Goal: among 9 crystals that contain tantalum, a crystal with a formation energy of -2.5846 eV/atom (within 0.0900 eV/atom). Each candidate was run singly with r2SCAN in the unnamed code.

The table gives the known mean atomic mass of every candidate.

| candidate | structure | mean atomic mass (u) |
|---|---|---|
| TaVO5 | I4mm | 45 |
| TaRe3Te4S4 | R3m | 115 |
| TaWSi2Ge2 | P4mm | 94 |
| Ta2WN3 | Amm2 | 98 |
| HfTa2Si6 | C222 | 79 |
| Ta3Nb2N5 | P-6m2 | 80 |
| TaSbO5 | P1 | 55 |
| TaVO5 | Cmmm | 45 |
| TaCo6W | P-6m2 | 90 |

Previous results for crystals that contain tantalum had shown that the formation energy was mostly higher where the mean atomic mass was higher. This was used to pick candidates.

First candidate: Ta3Nb2N5. Its formation energy came out as -1.3349 eV/atom.

The last result was above the target. Next was TaVO5 (I4mm), chosen for its lower mean atomic mass of 45 u, and it gave -2.5644 eV/atom.

The value fell within the tolerance, so the search ended with this crystal.